Matching a required maximum zone-centre phonon frequency without LO shift within crystals that contain tin

The target is a maximum zone-centre phonon frequency without LO shift of 520 cm⁻¹, with a tolerance of 30 cm⁻¹, among 14 crystals that contain tin. Each candidate is calculated separately with MACE-MPA-0 in MACE 0.3.16.

Every candidate has a known mean atomic mass, shown in the following table.

| candidate | structure | mean atomic mass (u) |
|---|---|---|
| Mg2TiSnO6 | Pmm2 | 31.12 |
| Al3Sn | Pm-3n | 49.91 |
| SiGe2SnO8 | C2 | 35.00 |
| ZrTiSn2O6 | Amm2 | 47.25 |
| TaSi5SnC5 | Cm | 41.68 |
| NiCuPdSn | Pmn2_1 | 86.84 |
| Cu2SnO4 | spinel | 44.26 |
| Zn2CdSnO4 | P4mm | 53.23 |
| CuSnO3 | C2/m | 46.05 |
| NiAuSnBi | P3m1 | 145.84 |
| GeSnO4 | Cmmm | 42.56 |
| Na2SnSbCO7 | P2_1/m | 34.20 |
| SrCaSn2O6 | Fm-3m | 46.11 |
| LiTlSnSb2 | P-4m2 | 114.71 |

For crystals that contain tin, earlier results link a higher mean atomic mass to a lower maximum zone-centre phonon frequency without LO shift in most cases. This is used to pick the next candidate.

I started with NiCuPdSn and got a maximum zone-centre phonon frequency without LO shift of 203 cm⁻¹. Since the value falls short, a candidate with a lower mean atomic mass comes next. That is Zn2CdSnO4 (53.23 u), which gives 528 cm⁻¹. That result is within the tolerance of the target, so this is the crystal the search was after.